### Finding a crystal with a set maximum zone-centre phonon frequency without LO shift among crystals of space group P4/mmm

Goal: find among 13 crystals of space group P4/mmm a crystal whose maximum zone-centre phonon frequency without LO shift is 171.25 cm⁻¹, within 30.00 cm⁻¹. Each candidate was calculated separately with SevenNet-0 in SevenNet 0.13.0.

The table below lists the mean nearest-neighbour distance of each candidate, taken from earlier calculations.

\begin{tabular}{lr}
\hline
candidate & mean nearest-neighbour distance (Å) \\
\hline
SrCaGe2O6 & 2.063 \\
BaHf2PbO6 & 2.258 \\
Mg3ZrHf2O9 & 2.203 \\
TiCdSO2 & 2.193 \\
ZrTaPb2O6 & 2.222 \\
Ba2GaAuO4 & 2.309 \\
CdPbS2 & 2.887 \\
YHF2 & 2.180 \\
AlNi6Ru & 2.517 \\
Co6NiPt & 2.489 \\
Ca2ZrRuO6 & 2.155 \\
Y2TiAlO6 & 2.030 \\
NaLiTa2O6 & 2.151 \\
\hline
\end{tabular}

We used a trend from earlier results for crystals of space group P4/mmm: those with a larger mean nearest-neighbour distance mostly have a lower maximum zone-centre phonon frequency without LO shift. The search began with Y2TiAlO6. Its maximum zone-centre phonon frequency without LO shift was 703.03 cm⁻¹. This was too high, so a crystal with a larger mean nearest-neighbour distance came next: Ba2GaAuO4, whose mean nearest-neighbour distance is 2.309 Å. It gave 358.43 cm⁻¹. Following a straight line through the last two points, we aimed for a mean nearest-neighbour distance of about 2.461 Å. The nearest remaining crystal, Co6NiPt at 2.489 Å, gave 236.91 cm⁻¹. From a linear estimate through the last two results, the target lay near a mean nearest-neighbour distance of 2.586 Å. Of the candidates left, AlNi6Ru came closest with 2.517 Å. It gave 323.77 cm⁻¹. For AlNi6Ru, the value moved away from the target, which showed that the mean nearest-neighbour distance was not the only factor. We carried on with the search. Since the result was too high, we chose CdPbS2, with a larger mean nearest-neighbour distance (2.887 Å). Its result was 168.09 cm⁻¹. That matched the target of 171.25 cm⁻¹, and no further crystals were checked.